### Finding the biaxial strain in the (010) plane that gives AlInSbN (Cm) the wanted mean nearest-neighbour distance

Using PBEsol in the unnamed plane-wave code, I search for the biaxial strain in the (010) plane at which the mean nearest-neighbour distance of AlInSbN (Cm) equals 2.1696 Å, within 0.0008 Å. The settings at which I am able to carry out runs are -2, -1, 0, +1 and +2 %.

The first run, at 0 %, gives 2.1740 Å. My result is too high at this point. Since stretching a crystal usually moves its atoms apart, the next setting should be -2 %. It gives 2.1653 Å. A straight line through the last two runs reaches the target at about -1.0 %. The nearest setting available is -1 %, which gives 2.1698 Å. That meets the tolerance, and the search is complete.